Crystals of space group P-4m2 that contain phosphorus: screening for a given formation energy

Goal: find which of 15 crystals of space group P-4m2 that contain phosphorus comes to a formation energy of -0.100 eV/atom, within 0.020 eV/atom. I ran LDA in VASP 6.6.1, one candidate after another.

The table below gives the volume per atom of each candidate, taken from earlier calculations.

| candidate | volume per atom (Å³) |
|---|---|
| Al2Ga4Sb3P3 | 23.719 |
| AlGaIn2P4 | 22.215 |
| Ga2PN | 14.998 |
| Ga6AsP5 | 20.019 |
| In2PN | 19.524 |
| Ga2SbP | 23.466 |
| Al2AsP | 21.279 |
| Al6AsP5 | 20.527 |
| In6AsP5 | 25.241 |
| Al2PN | 14.501 |
| B2PN | 8.459 |
| Al2SbP | 24.149 |
| AlGa2AsP4 | 20.838 |
| RbGaCuP2 | 23.136 |
| In2SbP | 29.031 |

I chose the next candidate using a trend from earlier results for crystals of space group P-4m2 that contain phosphorus: where the volume per atom is larger, the formation energy is mostly higher as well.

The search starts at RbGaCuP2, whose formation energy is -0.205 eV/atom.

Since the result is below the target, I picked In6AsP5, with a larger volume per atom of 25.241 Å³. Its result is -0.212 eV/atom.

For In6AsP5 the value went the wrong way despite its volume per atom. The rule of thumb does not hold every time, and I carried on. To bring the value up I chose In2SbP, with a larger volume per atom (29.031 Å³). It gives -0.103 eV/atom.

This is the crystal I was looking for, so the search ends here.